**Searching crystals of space group Imm2 for a target band gap**

Which of 10 crystals of space group Imm2 has a band gap of 1.0 eV, to within 0.1 eV? The band gap is calculated for one candidate at a time, with revTPSS in VASP 6.6.1. Structural relaxation was done beforehand, with r2SCAN.

We already know the mean atomic mass of all the candidates. The values are listed below.

```
candidate	mean atomic mass (u)
MgCd2Te3	105
Zn2SiH2O5	24
Pd3Rh5Mo	103
AlGa4Sb5	91
Cd2SiH2O5	33
AlIn2Sb2As	96
Sc3AlInN5	35
Hg2SiH2O5	51
In3Sb2As	110
Al4GaSb5	79
```

Among crystals of space group Imm2, a higher mean atomic mass has mostly gone with a smaller band gap in earlier results. This helps us decide which candidate to try.

For Cd2SiH2O5, the first candidate, the calculated band gap is 2.4 eV. Since the value is too high, we try Al4GaSb5, whose mean atomic mass is higher at 79 u. The result is 1.0 eV. This crystal meets the requirement, so no further candidates need to be checked.